This part of the work searches over pressure for Ag2Se (Pn-3m) until its lattice parameter a matches 5.4903 Å to within 0.0030 Å, using PBEsol+D3(BJ) calculations in Quantum ESPRESSO 7.5. We can carry out the calculations at 0, 0.5, 1 and 1.5 GPa, and at no other settings.

We started at 0 GPa and got 5.5246 Å. So far the result is too high. Since pressure usually shortens the lattice parameters, we moved to 1 GPa next, and that gave 5.4896 Å. This is close enough to the target of 5.4903 Å, and we stop after two runs.